### Tuning the volume per atom of SrPd2Ge2 (I4/mmm) through the share of Pd replaced by Au

The aim is to find the share of Pd replaced by Au at which the volume per atom of SrPd2Ge2 (I4/mmm) reaches 21.2 Å³, within 0.1 Å³. Calculations with PET-MAD-S 1.6 in UPET 0.3.1 are used to answer this. The choice is limited to 0, 25, 50, 75 and 100 %, because runs were possible only at these settings.

At 100 %, the first calculation gives 21.4 Å³. With the first run at the limit of the range and its value too high, only the settings on the far side were left to try. 50 % came next and gave 20.5 Å³. Between 50 % and 100 % the result passes the target, and a run at 75 % within this range gives 20.9 Å³. No available setting meets the target. The results for 75 % and 100 % enclose 21.2 Å³, yet both lie outside the tolerance. Of these, 100 % comes closest with 21.4 Å³. Interpolating in a straight line gives about 90 % for the setting that would match.